Using UPET with PET-OMat-S, we search for the pressure at which NiRuSi2 (P4/mmm) reaches a minimum optical phonon frequency of 111 cm⁻¹, within 1 cm⁻¹. Calculations are available only at the following settings: 0, 1.5, 3 and 6 GPa.

The first run, at 0 GPa, gives 108 cm⁻¹.

Since the first run already sat at one end of the range of settings and its value was too low, the remaining candidates all lie on one side of it. Of these, 1.5 GPa comes next, and it gives 111 cm⁻¹.

This lies close enough to the target, and we stop here.